This study searches among 12 crystals that contain barium for one with an effective hole mass of 1.736 mₑ, to within 0.090 mₑ, calculating candidates one by one with PBE in VASP 6.6.1. The minimum direct gap of each candidate is already known from earlier calculations and is listed in the table below.

| candidate | structure | minimum direct gap (eV) |
|---|---|---|
| Ba3SrO4 | Pm-3m | 2.131 |
| Ba4Hf5PbO15 | P4/mmm | 3.475 |
| Ba3CaH8 | Pm-3m | 0.613 |
| Ba3AlAs3 | Cmce | 0.742 |
| Cs2BaPbCl6 | P4/mmm | 2.855 |
| BaPbI2F2 | R-3m | 2.327 |
| BaMgS2 | R-3m | 2.530 |
| BaSrMg4Sb4 | P-3m1 | 1.375 |
| Ba2SrSn3O9 | P-3m1 | 0.755 |
| BaCaHf2O6 | P4mm | 3.818 |
| BaSrLi8B4O12 | Cmmm | 4.073 |
| Ba2Li2AsP | Pmm2 | 0.635 |

The search is guided by a trend seen in earlier results for crystals that contain barium, where a larger minimum direct gap mostly comes with a larger effective hole mass.

The first candidate is Cs2BaPbCl6, and its effective hole mass comes out as 0.400 mₑ.

The result lies below the target, so the next choice is BaCaHf2O6, with a larger minimum direct gap of 3.818 eV. This gives 1.775 mₑ.

The result falls within the tolerance, so this crystal is the one sought, found after two runs.